**Finding the biaxial strain in the (001) plane that gives Sr2MgWO6 (I4/m) a chosen static permittivity**

Which biaxial strain in the (001) plane yields a static permittivity of 21.52 (within 0.09) for Sr2MgWO6 (I4/m)? We answer with PBE calculations in the unnamed plane-wave code. The set of possible settings consists of -3, -2, -1 and 0 % and nothing in between.

We start at 0 % and obtain 24.45.

The run at the extreme setting returns a value above the target. This leaves settings on one side only, and the next candidate there is −1 %. It yields 22.59.

Through the last two results, a straight line hits the target near −1.6 %. At −2 %, the nearest setting we can use, we get 21.57.

With this run the target 21.52 is met within the tolerance. The search is complete after three runs.